## Selecting crystals of three elements by their elastic constant C11: a worked example

We search 12 crystals of three elements for one with an elastic constant C11 of 131 GPa, within 20 GPa. One candidate at a time is calculated with PET-OMat-S in UPET.

Earlier calculations give the volume per atom of each candidate, as listed below.

```
candidate,volume per atom (Å³)
CrWO6 (P4/mmm),13.79
ZrTi5N6 (P-3m1),10.03
Li6LaSc (R-3m),22.92
Ta2Nb3N5 (R-3m),11.00
Mg6AgAu (P4/mmm),19.82
EuGeP2 (P3m1),27.65
Cd6HgTe7 (R3m),36.47
YV3O6 (R3),11.54
SrV2C2 (P4mm),17.13
YRu3Pb2 (P6/mmm),20.71
ZnSn3S4 (Pm-3m),23.16
ZnCo6P4 (P-6m2),11.27
```

For crystals of three elements, earlier results give a useful rule: when the volume per atom is larger, the elastic constant C11 is mostly lower. The choice below follows this rule.

The first candidate is CrWO6. Its elastic constant C11 comes out as 441 GPa. The value exceeds the target, so a crystal with a larger volume per atom comes next. For EuGeP2, with 27.65 Å³, the result is 41 GPa. Linear estimate from the last two results: volume per atom about 24.53 Å³. The nearest remaining candidate, ZnSn3S4 at 23.16 Å³, gives 123 GPa. This crystal meets the target of 131 GPa within the tolerance. The search ends here, after three runs.